### Density of LiTaO3 (R-3c) as a function of strain along [1-100] under uniaxial stress

The task: find the strain along [1-100] under uniaxial stress at which the density of LiTaO3 (R-3c) comes to 7.419 g/cm³, within 0.004 g/cm³. The runs use PBEsol in the unnamed code. Each run must use one of the listed settings. These are -2.25, -1.5, -0.75 and 0 %.

Run one is at 0 %. It yields 7.392 g/cm³. We know that stretching a crystal usually lowers its density. The current value is too low. This points to -1.5 % as the next setting. The result is 7.451 g/cm³.

A straight line through the last two runs reaches the target near -0.69 %. The closest available setting is -0.75 %. It gives 7.421 g/cm³. Close enough. The target of 7.419 g/cm³ is reached, and the search ends after three runs.